### Strain along [110] under uniaxial stress and the volume per atom of ScS (rock salt)

The question here is at which strain along [110] under uniaxial stress the volume per atom of ScS (rock salt) comes within 0.01 Å³ of 17.09 Å³. I answered it with PBEsol calculations in the unnamed plane-wave code. Only the settings 0, +0.75, +1.5 and +2.25 % are open to calculation here.

My first run was at 0 %, and the result is 17.04 Å³.

The current value is too low. From physics, stretching a crystal usually gives it more volume. The next setting is therefore +0.75 %, and there the value is 17.09 Å³. With this result the search is finished, after two runs in total.